# Screening crystals of space group Fm-3m for a target bulk modulus

The task is to find which of 9 crystals of space group Fm-3m has a bulk modulus of 39.45 GPa, within 4.00 GPa. The bulk modulus is calculated for one candidate at a time with PBE in SIESTA 5.4.2. Values of volume per atom for the candidates, as obtained in earlier calculations, are collected below.

```json
[
  {"candidate": "Sr6BiSbN2", "volume per atom (Å³)": 28.6},
  {"candidate": "ZrVCl6", "volume per atom (Å³)": 29.5},
  {"candidate": "ZrNbCl6", "volume per atom (Å³)": 29.8},
  {"candidate": "Sr2ZrPbO6", "volume per atom (Å³)": 15.2},
  {"candidate": "Cs2InBiBr6", "volume per atom (Å³)": 41.3},
  {"candidate": "Ti6AlTlN2", "volume per atom (Å³)": 14.6},
  {"candidate": "ZrTaCl6", "volume per atom (Å³)": 29.5},
  {"candidate": "Ba2TaSnO6", "volume per atom (Å³)": 15.6},
  {"candidate": "NaZn2CuH6", "volume per atom (Å³)": 9.3}
]
```

For crystals of space group Fm-3m, earlier results indicate that the bulk modulus is mostly lower where the volume per atom is larger. This trend is used to select the next candidate.

The first candidate is Sr2ZrPbO6, with a calculated bulk modulus of 133.34 GPa. With the value too high, the next choice is ZrNbCl6, whose volume per atom of 29.8 Å³ is larger. The calculation gives 56.37 GPa. As the result lies above the target, Cs2InBiBr6 is chosen next for its larger volume per atom of 41.3 Å³. It yields 20.06 GPa. The search ends without a match. Given the results so far and the rule that guided the search, the wanted crystal should have a volume per atom between 29.8 Å³ and 41.3 Å³, yet none of the untried candidates falls in that interval. The closest result was that of ZrNbCl6, at 56.37 GPa.